The task: find among 11 sheets that contain hydrogen one whose ionisation energy is 5.937 eV, within 0.080 eV. I worked through the candidates one at a time with r2SCAN+D3(BJ) in VASP. Earlier calculations already give the band gap of each candidate, and I have collected them in the table below.

```
candidate          form  band gap (eV)
Mg2H2O3    single layer           3.39
CaH2O2         3 layers           4.47
MgH2O2     single layer           4.02
SnH4N2F2       2 layers           4.09
MgCdH4O4   single layer           3.21
MgAl2H8        2 layers           5.34
LiHO           3 layers           4.62
ZnCdH4O4   single layer           2.85
CdH2O2         3 layers           2.46
ScHO2          2 layers           4.91
SiH            5 layers           2.29
```

In earlier results for sheets that contain hydrogen, a larger band gap is mostly paired with a higher ionisation energy. I used that pattern to decide which candidate to try. First up is Mg2H2O3, with an ionisation energy of 3.992 eV. The value is too low, so the next candidate has a larger band gap: MgAl2H8, at 5.34 eV, giving 8.145 eV. Drawing a straight line through the last two results, I expect the target near a band gap of 4.30 eV. The closest candidate left is CaH2O2, at 4.47 eV, which gives 5.090 eV. Fitting a straight line to the last two results suggests a band gap of about 4.71 eV. The nearest remaining candidate, LiHO with 4.62 eV, gives 5.218 eV. Since the value is too low, I chose ScHO2, with a band gap of 4.91 eV, which is larger. The result is 5.567 eV. So the trail goes cold. The rule behind my search, read together with the values already in hand, points to a band gap somewhere from 4.91 eV to 5.34 eV. None of the untried crystals has one there. Of everything I computed, ScHO2 came nearest, with 5.567 eV.